Using UPET with PET-OMat-S, we change the biaxial strain in the (001) plane for Pb3SeS2 (I4/mmm) until its density lies within 0.010 g/cm³ of 7.397 g/cm³. No setting other than -1, -0.5, 0, +0.5 and +1 % can be run.

The first run, at 0 %, gives 7.532 g/cm³. So far the result is too high, and stretching a crystal usually lowers its density. The search therefore moves to +1 % and obtains 7.404 g/cm³. That meets the target 7.397 g/cm³ within the tolerance. Search complete after two runs.